For HfTi4C2N3 (R3m), we search for the biaxial strain in the (0001) plane that gives a density of 7.321 g/cm³ within 0.009 g/cm³. The calculations use GFN1-xTB in tblite. Calculations are possible at -1, -0.5, 0, +0.5 and +1 % and at no intermediate or further settings.

The first run, at 0 %, gives 7.413 g/cm³. The value so far is too high. Since stretching a crystal usually lowers its density, the next run moves to +1 %, which gives 7.321 g/cm³. The result meets the target within the tolerance, and the search stops after two runs.